**Which share of Ga replaced by In gives GaN (rock salt) the wanted mean nearest-neighbour distance**

For GaN (rock salt), we vary the share of Ga replaced by In and calculate the mean nearest-neighbour distance with PBEsol in VASP until it meets 2.284 Å, within 0.010 Å. The search is limited to the settings 0, 25, 50, 75 and 100 %.

The search begins at 50 %, with a result of 2.234 Å. To find the direction after a result below the target, we run at 75 % and obtain 2.285 Å. The target of 2.284 Å is met within the tolerance, so no further run is needed.